### Target volume per atom for TiSn3TeS7 (R3m): search over the biaxial strain in the (0001) plane

The aim is to find the biaxial strain in the (0001) plane at which TiSn3TeS7 (R3m) has a volume per atom of 24.548 Å³, to within 0.050 Å³. Calculations use PBE in VASP 6.6.1. The available settings are -1.5, -0.75, 0, +0.75 and +1.5 %. No other settings can be run.

First run: 0 %, giving 24.835 Å³.

The value so far is too high. Since stretching a crystal usually gives it more volume, the next setting is -0.75 %. It gives 24.578 Å³.

That is close enough to 24.548 Å³. No further runs are needed.